At which biaxial strain in the (0001) plane does the density of GeC (P3m1) reach 6.23 g/cm³, within 0.03 g/cm³? This is answered with PBEsol calculations in the unnamed code. Calculations can be carried out only at the following settings: -4.5, -3, -1.5 and 0 %.

The search starts at -4.5 %, which gives 6.41 g/cm³. It is known that stretching a crystal usually lowers its density. With the current value too high, the search moves to -3 %, and the run returns 6.24 g/cm³. This is within the tolerance of the target, and the search ends.